The task is to find, among 11 crystals that contain sulfur, a crystal whose band gap is 0.60 eV to within 0.07 eV. Candidates are computed one by one with PBE+D3 in SIESTA. We take the structures as relaxed with PBE, a separate method from the one behind the tabulated values. The candidates and their known mean atomic masses are as follows.

```
candidate      structure  mean atomic mass (u)
Cd3TeSeS            Imm2                    96
AlGaIn2S6             Cm                    52
Zn3Te2S               Cm                    81
Ga2S3                 Cc                    47
Zn6Cd2Te2SeS5       Cmm2                    69
AlGa3S6               Cm                    43
Au2S3               Fdd2                    98
ZnSiS3               R3c                    38
ZnCdHgS3              Cm                    79
ZnHgTeS              R3m                   106
Mg3B2S6             Pnnm                    26
```

We choose with a rule drawn from earlier results for crystals that contain sulfur: a higher mean atomic mass mostly means a smaller band gap.

1. We start with Zn3Te2S, whose band gap comes out as 0.82 eV.
2. The result lies above the target. We therefore move to Cd3TeSeS, with a higher mean atomic mass of 96 u, and obtain 0.59 eV.

That matches 0.60 eV within the tolerance, so this crystal is the one sought, found after two runs.